The search covers 10 crystals of space group Pnnm, looking for a formation energy of -1.71 eV/atom give or take 0.08 eV/atom. Each candidate is calculated in turn, with MACE-MPA-0+D3(BJ) in MACE 0.3.16.

Known in advance for every candidate is its mean atomic mass, given here.

| candidate | mean atomic mass (u) |
|---|---|
| CaLi4B2O6 | 14 |
| InS | 73 |
| AlHO2 | 15 |
| InSe | 97 |
| La4Te3N2 | 107 |
| La4N2O3 | 70 |
| AlInCu2O4 | 42 |
| AlGaCu2O4 | 36 |
| P2TeO8 | 29 |
| CaCl2 | 37 |

Earlier results for crystals of space group Pnnm show that those with a higher mean atomic mass mostly have a higher formation energy. This guides the choice here, though the rule is drawn from crystals of space group Pnnm only.

1. The first candidate is AlHO2, with a formation energy of -2.51 eV/atom.
2. Below the target, so the search moves to a higher mean atomic mass. AlInCu2O4, with 42 u, gives -1.69 eV/atom.

This crystal is the one sought. The search is complete after two runs.